# A search among crystals that contain oxygen for a given refractive index

Which of 12 crystals that contain oxygen has a refractive index of 1.751, within 0.030? To find out, we calculate the refractive index of one candidate after another with LDA in Quantum ESPRESSO 7.5. The geometries were taken from an earlier relaxation with r2SCAN.

The table below gives the band gap of the candidates, as obtained in earlier calculations.

```
candidate         structure  band gap (eV)
KTaO3                   R-3           4.55
KNbO3                   R3m           2.29
PbTiO3                 P4mm           1.77
HfPbO3                  R3m           3.00
BeO                wurtzite           7.66
KTaO3      cubic perovskite           2.07
ZrHfO4                P-4m2           4.21
Sr2TiO4              I4/mmm           1.96
BaZrO3     cubic perovskite           3.10
MgO                wurtzite           3.47
ZnO2                   Pa-3           2.19
SnPbO3                  R3m           1.10
```

Since earlier results for crystals that contain oxygen show that a larger band gap mostly goes with a lower refractive index, the band gap serves as a guide in this search.

The first candidate is ZrHfO4, and its refractive index comes out as 2.298. That is above the target, so we choose BeO, whose band gap of 7.66 eV is larger. It gives 1.765. The search is complete after two runs, with this crystal as the result.